The goal is a density of 6.239 g/cm³, within 0.004 g/cm³, for Ni7PdSi8 (Cm). The setting to adjust is the biaxial strain in the (010) plane, and each run uses r2SCAN in VASP. For this exercise, the available settings are limited to -1, 0, +1 and +2 %.

We start at 0 % and obtain 6.269 g/cm³. So far the result is too high, and it is known that stretching a crystal usually lowers its density. The search therefore continues with +1 % and obtains 6.239 g/cm³. This result lies within the tolerance, and the search ends here.